Screening crystals of the Cu3Au type by longitudinal speed of sound

This search goes through 12 crystals of the Cu3Au type for a longitudinal speed of sound of 5.271 km/s, within 0.100 km/s. PET-OMAD-S calculations in UPET 0.3.1 treat one candidate at a time. From earlier calculations, the volume per atom is known for every candidate:

| candidate | volume per atom (Å³) |
|---|---|
| NaPb3 | 28.59 |
| IrRu3 | 13.52 |
| VRh3 | 13.21 |
| Pd3Pb | 16.48 |
| ZrHg3 | 20.67 |
| PdIr3 | 14.12 |
| Ni3Ge | 10.93 |
| Ti3Hg | 16.92 |
| VZn3 | 13.28 |
| PtRu3 | 13.70 |
| Au3Pt | 16.37 |
| ZnPt3 | 14.52 |

Among crystals of the Cu3Au type, a larger volume per atom has mostly gone with a lower longitudinal speed of sound in earlier results. The choice follows this trend.

First: Pd3Pb. Result: 3.983 km/s.

Too low. Next comes VRh3, with a smaller volume per atom of 13.21 Å³. Result: 6.536 km/s.

The last two results, joined by a straight line, reach the target at a volume per atom of about 14.83 Å³. Of those left, ZnPt3 (14.52 Å³) is closest. It gives 4.062 km/s.

A straight line through the last two results puts the target at a volume per atom of about 13.88 Å³. PtRu3 comes nearest among those left, at 13.70 Å³, and gives 6.189 km/s.

The result exceeds the target, so a crystal with a larger volume per atom follows. PdIr3, with 14.12 Å³, gives 5.224 km/s.

That matches 5.271 km/s within the tolerance. The search stops after five runs.